Goal: a transverse speed of sound of 1.933 km/s, within 0.060 km/s, among 13 crystals that contain germanium. The transverse speed of sound comes from SevenNet-0 calculations in SevenNet, one candidate at a time. The mean atomic mass of each candidate is already known and is listed below.

| candidate | mean atomic mass (u) |
|---|---|
| BaGe2O5 (P-1) | 45.32 |
| V6GeSn (Pm-3) | 62.12 |
| IrRuSiGe (Pmn2_1) | 98.50 |
| ScZn2Ge (P4/mmm) | 62.09 |
| Hf5GeN8 (Pm) | 76.94 |
| Ag2HgGeSe4 (I-42m) | 100.61 |
| Ag2HgGeSe2S2 (Fmm2) | 88.88 |
| ScNiGe (P-62m) | 58.76 |
| Li4HgGeO4 (C2/m) | 36.50 |
| AlInGeSnO6 (R3) | 42.91 |
| ScNi2Ge2 (I4/mmm) | 61.52 |
| Fe6Ge2B (P-62m) | 54.57 |
| Si5Ge3 (P-43m) | 44.79 |

Among crystals that contain germanium, the mean atomic mass and the transverse speed of sound have mostly moved in opposite directions in earlier results: where the mean atomic mass is higher, the transverse speed of sound is usually lower. The search uses this as a guide. The calculation for Li4HgGeO4, the first candidate, gives 2.640 km/s. Above target. The next choice is V6GeSn, with a higher mean atomic mass of 62.12 u, giving 2.602 km/s. Too high, so I pick Ag2HgGeSe2S2, whose mean atomic mass is higher at 88.88 u. Its result is 1.312 km/s. A straight line through the last two results puts the target at a mean atomic mass of about 76.00 u. Of those left, Hf5GeN8 comes nearest (76.94 u). It gives 2.272 km/s. Summary after four runs: the search found no crystal. With 1.933 km/s as the target, the search rule and the results in hand place the wanted mean atomic mass between 76.94 u and 88.88 u, and no remaining candidate has a value there. The closest result was 2.272 km/s, for Hf5GeN8.